## Biaxial strain in the (10-10) plane and the strain normal to the plane of Ta2NbN3 (R32)

Search for the biaxial strain in the (10-10) plane that brings the strain normal to the plane of Ta2NbN3 (R32) to -1.0 %, within 0.1 %. The values are calculated with SevenNet-l3i5 in SevenNet. Only the following settings are available: -1.6, -0.8, +0.8 and +1.6 %.

A first calculation at -1.6 % yields 1.2 %. Because a crystal that is stretched in a plane usually gets thinner across it and the current value is too high, the next setting to try is -0.8 %. This yields 0.6 %. By a linear estimate the target lies near +1.33 %. The nearest setting available is +1.6 %. Result: -1.1 %. This lies within the tolerance. The search ends.